This section locates the strain along [0001] under uniaxial stress at which the calculated basal-plane Drude plasma energy of Be (hcp) equals 6.43 eV, within 0.04 eV. All runs use LDA in FLEUR. Before the calculations, each crystal structure was relaxed with PBEsol. Calculations are available only at -2.4, -1.2, 0, +1.2 and +2.4 %.

We start at 0 % and obtain 5.99 eV.

This is too low, and one run does not show which direction raises it. A second run at -2.4 % gives 6.40 eV. This value falls inside the tolerance, which concludes the search.